The question here concerns AlAgPt2Mo12 (P2/m): for what biaxial strain in the (010) plane is its density equal to 11.49 g/cm³, within 0.02 g/cm³? I address it with SCAN, as implemented in VASP 6.6.1. The available data are limited to the settings -3, -2, -1 and 0 %.

A first calculation at 0 % yields 11.35 g/cm³.

The search has so far produced a value that is too low. As stretching a crystal usually lowers its density, the setting to try next is -2 %. Its result is 11.66 g/cm³.

On a linear estimate from the last two runs, the target lies at about -0.9 %. The next run was therefore at -1 %, which is as close as the settings allow, and it gives 11.50 g/cm³.

This meets the target of 11.49 g/cm³ within the tolerance, which concludes the search.

For reference, I collect every run from this section in the following table, in the order in which they were carried out.

```
strain (%)	density (g/cm³)
0	11.35
-2	11.66
-1	11.50
```